Calculations with HSE06@PBE in GPAW 26.7.0 serve to find the thickness of a film with (110) faces that brings the ionisation energy of Li2S (antifluorite) to 5.952 eV, to within 0.008 eV. Geometries come from a separate, earlier relaxation with r2SCAN. Calculations are available only at 4, 6, 8.1 and 10.1 Å, so the answer must be chosen from these settings.

Starting at 10.1 Å gives 6.116 eV. The opening run, at the outermost setting, returned a value that is too high. The remaining candidates all lie on one side of it, so 6 Å follows, with a result of 6.060 eV. The change was in the right direction yet fell short, and 4 Å is tried next, with 5.948 eV as the result. With this result inside the tolerance, the search stops.

The table below lists all runs described above, in the order in which they were performed.

```
thickness (Å),ionisation energy (eV)
10.1,6.116
6,6.060
4,5.948
```